## Selecting a crystal by its band gap from among crystals of three elements

Which of 8 crystals of three elements has a band gap of 0.29 eV, within 0.03 eV? The band gap is calculated for one candidate at a time, with SOGGA in VASP. The crystal structures had been relaxed with r2SCAN+D3(BJ) before these calculations. The following table gives the known mean atomic mass of every candidate.

```
candidate	mean atomic mass (u)
TiPtTe4 (P2/m)	125.56
TiPtS4 (P2/m)	61.86
TiPtSe4 (P2/m)	93.14
Ga7InSe8 (Cm)	77.17
Hf2NbTe6 (P-31m)	135.05
HfNb2Te6 (P-31m)	125.54
GaInSe2 (Cm)	85.62
FeC5O5 (C2/c)	17.81
```

For crystals of three elements, earlier results indicate that a higher mean atomic mass mostly goes with a smaller band gap, and the choice of candidates is guided by this. The search opens with FeC5O5. Its band gap is 3.62 eV. This is too high, so a crystal with a higher mean atomic mass is chosen next: HfNb2Te6, with a mean atomic mass of 125.54 u. It gives 0.00 eV. Too low. We move to a lower mean atomic mass and take GaInSe2, whose mean atomic mass is 85.62 u. The result is 0.50 eV. From the last two results, a linear estimate places the target near a mean atomic mass of 102.39 u. TiPtSe4, with 93.14 u, is the nearest candidate left and gives 0.00 eV. In total, four runs were carried out. Their results, like the rule used to choose candidates, indicate that the wanted crystal should have a mean atomic mass between 85.62 u and 93.14 u. Since no untried candidate lies within these bounds, the search stops at this point. The nearest value obtained was 0.50 eV, for GaInSe2.